The task: among 9 crystals that contain oxygen, find one with a density of 5.9 g/cm³, within 0.1 g/cm³. Each candidate is calculated in turn with PBE in VASP 6.6.1.

The mean atomic mass of each candidate is already known:

```
candidate     structure  mean atomic mass (u)
TaPb2SbO6         Fm-3m                 81.31
HfWSi4Sn2O16      P-4m2                 40.34
CdNiO2             R-3m                 50.78
AlGaAu2O4         P-3m1                 69.33
LaTaO4             P2/c                 63.98
Ni2CuO4          spinel                 34.99
Ca2ZnCdO4        P4/mmm                 40.24
CoNi2O3           P-3m1                 37.39
MgSnO2              R3m                 43.75
```

We can use a trend here. Earlier results for crystals that contain oxygen show that the density is mostly higher where the mean atomic mass is higher. This points to the next candidate.

For CoNi2O3, the first candidate, the calculation gives 6.6 g/cm³. Too high. We move to a lower mean atomic mass and pick Ni2CuO4 (34.99 u). The result is 5.9 g/cm³. That is close enough to 5.9 g/cm³. The search ends after two runs.